At which biaxial strain in the (001) plane does the density of Ba2ZrSnO6 (P4/mmm) reach 6.591 g/cm³, to within 0.007 g/cm³? Calculations with rigid-ion Morse in LAMMPS can answer that. Runs are possible at -0.5, 0, +0.5 and +1 %, and at no other settings.

The first run, at 0 %, gives 6.682 g/cm³. The result so far is too high, and physics points the way: stretching a crystal usually lowers its density. Moving accordingly to +0.5 % gives 6.634 g/cm³.

By a linear estimate from the last two runs, the target lies near +0.95 %. The run at +1 %, the nearest setting available, gives 6.587 g/cm³. Close enough: the search is complete.